The task is to find which of 8 films that contain titanium has an ionisation energy of 8.452 eV, within 0.100 eV. The ionisation energy is calculated for one candidate at a time, with LAK in VASP. The geometries were taken from an earlier relaxation with PBEsol, a method different from the one used here. Earlier calculations provide the band gap for each of the candidates, which we collect in the table below.

```
candidate         crystal structure                     film  band gap (eV)
MgTiBi2O6(11-20)                R-3                   11.3 Å           2.40
TiGe2O6(001)                     C2                    5.8 Å           3.19
ZrTiO4(010)                    P2/c                   15.4 Å           3.72
TiC(110)                zinc blende                   11.6 Å           0.43
TiO2(10-11)                  P6_222                    7.8 Å           3.98
Ti2SeO3(101)                      –  10 Å, Se at the surface           1.26
TiSiO4(110)                    Imm2                   14.6 Å           0.97
Ti5Se2O8(001)                     –  12 Å, Se at the surface           0.77
```

For films that contain titanium, earlier results indicate that the band gap and the ionisation energy mostly rise together, with a larger band gap going with a higher ionisation energy. We let this guide the search. The search starts with Ti5Se2O8(001), for which the result is 6.406 eV. The result is too low, so we pick MgTiBi2O6(11-20), which has a larger band gap of 2.40 eV. Its calculation gives 5.902 eV. This goes against the rule of thumb, since MgTiBi2O6(11-20) lands further from the target. Other things than the band gap matter too, and the search carries on. Since the result is below the target, we turn to a crystal with a larger band gap, namely ZrTiO4(010) (3.72 eV). It gives 8.408 eV. That is the answer: ZrTiO4(010), with a value of 8.408 eV, meets the target of 8.452 eV, found after three runs.